## Solution: choosing one of the crystals that contain antimony by its density of states near the Fermi level

Question: which of these 13 crystals that contain antimony reaches a density of states near the Fermi level of 0.277 states/eV per atom, within 0.030 states/eV per atom? I answer it by calculating candidates one by one with r2SCAN+rVV10 in VASP. The geometries come from a prior relaxation with PBE+D3(BJ).

Known in advance is the mean atomic mass of each candidate, as follows.

| candidate | structure | mean atomic mass (u) |
|---|---|---|
| SnSbF | P-6m2 | 86.5 |
| TaSbAs2I2 | P-6m2 | 117.7 |
| BiSbAs2I2 | P-6m2 | 122.4 |
| MoSbBr | P-6m2 | 99.2 |
| NbSbTe4 | P-6m2 | 120.8 |
| AlBSb2 | P-3m1 | 70.3 |
| VSbAs2I2 | P-6m2 | 96.1 |
| TaSbAs2Cl2 | P3m1 | 87.2 |
| NbSbAs2F2 | P-6m2 | 67.1 |
| CuSbSe2 | Immm | 85.8 |
| NbSbP2Br2 | P-6m2 | 72.7 |
| GaSb3Te5S | R3m | 110.5 |
| GaSbCl | P-3m1 | 75.6 |

Among crystals that contain antimony, a higher mean atomic mass has mostly gone with a higher density of states near the Fermi level in earlier results, and this guides my choice. I begin with GaSbCl and get a density of states near the Fermi level of 0.323 states/eV per atom. The result is above the target. Next I try AlBSb2, whose mean atomic mass is lower (70.3 u), and obtain 0.366 states/eV per atom. The value for AlBSb2 moved the wrong way. The mean atomic mass is clearly not the only thing that counts, and I continue. To bring the value down I need a lower mean atomic mass, so I calculate NbSbAs2F2 (67.1 u) and find 0.262 states/eV per atom. This crystal meets the requirement, and the search ends.